CO2 (Cmce) and the pressure needed for a target band gap

At which pressure does the band gap of CO2 (Cmce) reach 11.420 eV, within 0.030 eV? Calculations with DD-r2SCANH in VASP 6.6.1 answer this. Before these calculations, HSE06+D3 relaxes the crystal structures. Only the settings 0, 2, 4 and 6 GPa are available for calculation.

We start at 0 GPa and obtain 11.996 eV. No setting lies past the first one, and that first run gives a value that is too high. The search therefore turns to the remaining side and tries 4 GPa, which produces 11.675 eV.

A linear estimate from the last two results points to about 7.2 GPa. We run the closest setting, 6 GPa, and get 11.434 eV. This result lies close enough to the target of 11.420 eV, and the search ends after three runs.

For reference, the table gathers all of these runs in the order they happened.

| pressure (GPa) | band gap (eV) |
|---|---|
| 0 | 11.996 |
| 4 | 11.675 |
| 6 | 11.434 |